### Search for the biaxial strain in the (001) plane that gives VPd3 (I4/mmm) a target volume per atom

The biaxial strain in the (001) plane is to be found at which VPd3 (I4/mmm) has a volume per atom of 14.426 Å³, within 0.020 Å³. Calculations are done with MEAM in LAMMPS. Runs can be performed at the following settings only: -2.4, -1.2, 0, +1.2 and +2.4 %.

A first run at 0 % gives 14.507 Å³.

So far the result is too high. It is known that stretching a crystal usually gives it more volume. The next setting was therefore -1.2 %, which gave 14.430 Å³.

The target is reached within the tolerance, and the search is stopped.